The question here is at which biaxial strain in the (001) plane the band gap of Al6PN5 (Cm) reaches 0.51 eV, within 0.01 eV. We answer it with PBE calculations in SIESTA. The available settings are -3, -2, -1 and 0 %, and no others can be run.

The first run, at 0 %, gives 0.60 eV.

With the first run at one end of the range and its value too high, the remaining choices all lie on one side. Running -1 % gives 0.51 eV.

That lands within the tolerance, so we are done after two runs.